The question here is at which biaxial strain in the (111) plane the strain normal to the plane of InP (zinc blende) reaches 0.89 %, within 0.08 %, and we answer it with PBE calculations in GPAW. We're limited here, because the only settings available for a run are -1.5, -0.75, +0.75 and +1.5 %.

Our opening run at +1.5 % yields -0.81 %. The value so far is too low, and since a crystal that is stretched in a plane usually gets thinner across it, the next setting to try is +0.75 %, which gives -0.41 %.

Drawing a straight line through the last two points puts the target near -1.69 %, so we go to -1.5 %, the closest available setting, and get 0.86 %. That result is within the tolerance, and the search ends.